Calculations with MACE-MPA-0 in MACE were used to determine the biaxial strain in the (10-10) plane at which ZnHgSeS (P3m1) attains a volume per atom of 24.7 Å³, within 0.1 Å³. Within this study, runs can be made at -3.6, -2.4, -1.2 and 0 % and at no other setting.

A first calculation at −1.2 % results in 25.0 Å³. At this stage the result was too high. It is known that stretching a crystal usually gives it more volume, so −3.6 % was chosen next, giving 24.4 Å³. At −2.4 %, the setting closest to the linear estimate of −2.4 %, the result is 24.7 Å³. With 24.7 Å³ at −2.4 %, the search ends after three runs.